The target is an electron affinity of 8.2 eV ± 0.1 eV for TeO3 (Pnma). The required thickness of a film with (100) faces is found from PBE runs in GPAW 26.7.0. Calculations are available only at 5.3, 7.9, 10.6 and 13.2 Å.

Starting at 10.6 Å gives 8.4 eV. Since the result is too high and a single run fixes no direction, 7.9 Å is tried next and gives 8.2 eV. This meets the target of 8.2 eV within tolerance, ending the search after two runs.